Aim: find the shear strain between [100] and [001] at which the mean nearest-neighbour distance of BaTiO3 (P4mm) reaches 2.060 Å, within 0.001 Å. Calculations with PBEsol in VASP answer this. Calculations can be done at 0, +1.8, +3.6 and +5.4 % and at no other setting.

Run 1 is at 0 %. It gives 2.089 Å.
The first run used a setting at one end of the range. Its value was too high. Only settings on one side remain. The next run uses +3.6 %. It gives 2.068 Å.
Drawing a straight line through the last two results points to about +5.0 %. The next run is at +5.4 %, the nearest possible. It gives 2.060 Å.
This is close enough. The search stops.